To find the share of Te replaced by Se giving Cd4HgTe5 (Imm2) a formation energy of -0.49 eV/atom (tolerance 0.01 eV/atom), a series of r2SCAN calculations was run in VASP. Permitted settings for the runs: 0, 40, 60, 80 and 100 %.

At 60 %, the calculated value is -0.57 eV/atom. The result falls short of the target. A second run at 80 %, needed to establish the direction, yields -0.60 eV/atom. The linear estimate is 7 %. The next run is therefore at 0 %, and it gives -0.49 eV/atom. The result is within the tolerance, so no further runs are needed. Total: three runs.